The task is to find the pressure at which Ga (Fmmm) has a shortest interatomic distance of 2.61 Å, within 0.01 Å. The runs use PBE+D3(BJ) in the unnamed plane-wave code. At settings other than 0, 0.9, 2.1, 4.5, 9, 15 and 22.5 GPa, no runs are possible.

A first calculation at 0 GPa yields 2.67 Å. The value so far is too high. Since pressure usually brings the atoms closer together, the next setting is 4.5 GPa, which gives 2.61 Å. The search therefore ends here, after two runs, with a result close enough to 2.61 Å.